## Which of the films that contain niobium has the wanted work function

Search over 12 films that contain niobium for a work function of 3.64 eV, within 0.05 eV. Method: PBE. Program: GPAW 26.7.0. One candidate per run.

From earlier calculations, the candidates have the following values of mean nearest-neighbour distance.

```
candidate,crystal structure,film,mean nearest-neighbour distance (Å)
Nb2C(10-10),CdI2 type,8.1 Å,2.15
NbGa3(100),I4/mmm,7.7 Å,2.69
HfTi2NbSi4(010),–,"10 Å, Nb at the surface",2.51
Nb3V2W(010),–,"14 Å, W at the surface",2.67
Ta2NbCo9(0001),P-3m1,18.9 Å,2.54
NbWO4(100),I-4m2,6.0 Å,1.96
TaNbP2(010),Cm,6.7 Å,2.46
Ta2NbGe6(001),C222,13.6 Å,2.62
NbInC2(0001),–,"9 Å, In at the surface",2.16
Nb3AsP2(010),Imm2,15.2 Å,2.51
TaNbN2(11-20),P-6m2,6.0 Å,2.07
NbWMoC3(010),Amm2,5.9 Å,2.10
```

Among films that contain niobium, those with a larger mean nearest-neighbour distance mostly have a larger work function. The search uses this. The search starts with Nb2C(10-10). The result is 3.28 eV. That is too low. So the next candidate has a larger mean nearest-neighbour distance: TaNbP2(010), with 2.46 Å. It gives 4.78 eV. By a straight line through the two latest results, the target lies near a mean nearest-neighbour distance of 2.22 Å. NbInC2(0001) is closest among the rest, at 2.16 Å, and gives 3.65 eV. This is the crystal searched for. The search ends.